We search for the strain along [100] under uniaxial stress at which the transverse strain of Mg2Zn3O5 (Imm2) reaches 0.7 % within 0.1 %, computing each run with PBEsol in VASP. We restrict the calculations to the settings -2, -1, +1 and +2 %, since the setup admits no others.

The first run, at +1 %, gives -0.4 %. So far the value is too low. We know that a crystal that is stretched in one direction usually shrinks across it. The next run therefore uses -1 % and returns 0.4 %. A straight line through the last two runs reaches the target at about -1.7 %. The nearest available setting is -2 %, and it gives 0.7 %. This lies within the tolerance, and the search ends after three runs.